**Selecting a crystal by density from crystals that contain hafnium**

Among 12 crystals that contain hafnium, which one reaches a density of 4.3 g/cm³ within 0.3 g/cm³? LDA calculations in SIESTA test one candidate at a time. Known values of the mean atomic mass for all candidates:

| candidate | structure | mean atomic mass (u) |
|---|---|---|
| ZrHfO4 | Cmmm | 56 |
| HfSn3O8 | P2/m | 55 |
| HfH2 | I4/mmm | 60 |
| HfSnPbC | P3m1 | 129 |
| HfTiSi4C6 | P3m1 | 34 |
| HfSnS4 | P-4m2 | 71 |
| Li8HfO6 | R-3 | 22 |
| HfTa3Si4 | Pm | 104 |
| HfSe2 | Pca2_1 | 112 |
| HfPtSi | half-Heusler | 134 |
| HfSi6Ge3C4 | R3m | 44 |
| Hf2VWC4 | C2/m | 80 |

Among crystals that contain hafnium, a higher mean atomic mass has mostly gone with a higher density in earlier results, and the search uses this as a guide.

The calculation for HfSe2 comes first and yields 8.6 g/cm³.

The result is too high. A crystal with a lower mean atomic mass follows, ZrHfO4 at 56 u, and gives 7.5 g/cm³.

The value is too high. With a lower mean atomic mass of 22 u, Li8HfO6 is next and gives 4.3 g/cm³.

This is the crystal that was looked for, and the search stops here.